Which share of Ni replaced by Pd gives Ni (fcc) a transverse speed of sound of 2.874 km/s within 0.070 km/s? Calculations with PET-OMat-S in UPET answer this. Only 0, 25, 50, 75 and 100 % can be used as settings for the runs.

The search begins at 0 %, with a result of 3.207 km/s. Too high a value from the first run, made at the outermost setting, leaves one side to search. Running 50 % next yields 2.511 km/s. A straight line through the two latest results crosses the target at roughly 24 %. With 25 % as the nearest available setting, the run gives 2.860 km/s. With the result this close to 2.874 km/s, within the tolerance, no further runs are needed. The search took three runs.